Finding the biaxial strain in the (0001) plane that gives MgZnO2 (P3m1) the right density

Calculations with PBE in the unnamed plane-wave code are used to track down the biaxial strain in the (0001) plane at which the density of MgZnO2 (P3m1) comes to 4.051 g/cm³, allowing a margin of 0.007 g/cm³. Runs are available at -1.5, 0, +1.5 and +3 % and at no other settings.

To begin with, a run at 0 % gives 4.122 g/cm³. So far the result is too high. Physics offers a guide here: stretching a crystal usually lowers its density. Following that hint, the next run uses +1.5 % and yields 4.067 g/cm³.

Heading the right way but not yet far enough, the search pushes on to +3 %, where the result is 4.031 g/cm³. Settings +1.5 % and +3 % sit next to each other in the available range, and the target of 4.051 g/cm³ falls between their results. Neither is close enough to count, however. The best that can be offered is +1.5 %, which gives 4.067 g/cm³, together with a linear estimate of about +2.2 % for where the target would be reached.